## Tuning the electron affinity of PtSe2 (single layer) by biaxial strain in its plane

The target is an electron affinity of 4.242 eV for PtSe2 (single layer), with a tolerance of 0.009 eV. We vary the biaxial strain in its plane and compute each setting with PBE in SIESTA 5.4.2. We restrict the calculations to the settings -1.5, 0, +1.5 and +3 %, since the setup admits no others.

The first run, at +1.5 %, gives 4.362 eV. Too high. A single run gives no direction, so we add a run at -1.5 %, which yields 4.246 eV. The value falls within the tolerance. We stop the search.